We want the share of Ge replaced by Si at which the volume per atom of Ge (diamond) comes to 21.2 Å³, give or take 0.1 Å³. Calculations with PBEsol in Quantum ESPRESSO 7.5 should tell us. The settings available for runs are 0, 12.5, 50, 87.5 and 100 %, and only those.

Our first run is at 87.5 %. It comes out at 20.3 Å³.

That is too low, and one run does not show which way to move, so the second run goes at 50 %. It gives 21.2 Å³. The search ends here, since this is within the tolerance. Total: two runs.